This search covers 9 crystals that contain hydrogen. The goal is a density of states near the Fermi level of 0.16 states/eV per atom within 0.02 states/eV per atom, and candidates are calculated one after another using rev-vdW-DF2 in Quantum ESPRESSO. From earlier calculations, the mean nearest-neighbour distance of each candidate is already known:

| candidate | structure | mean nearest-neighbour distance (Å) |
|---|---|---|
| HS | rock salt | 2.128 |
| GePbH8 | Amm2 | 1.113 |
| GeH4 | Cmcm | 1.085 |
| TlAuH4 | Cmmm | 1.876 |
| SnPbH8 | Amm2 | 1.165 |
| GaAuH4 | Cmmm | 1.610 |
| CdCuH2F2 | Cmmm | 1.910 |
| HBr | rock salt | 2.427 |
| HS | zinc blende | 1.904 |

For crystals that contain hydrogen, previous results indicate that the density of states near the Fermi level mostly rises with the mean nearest-neighbour distance: a larger mean nearest-neighbour distance tends to mean a higher density of states near the Fermi level. The choice of candidate follows this trend.

Starting with HS (rock salt), we obtain 0.47 states/eV per atom.

To bring the value down toward the target, we try a smaller mean nearest-neighbour distance. SnPbH8, at 1.165 Å, gives 0.15 states/eV per atom.

This is close enough to the target, and the search among the candidates ends here after two runs.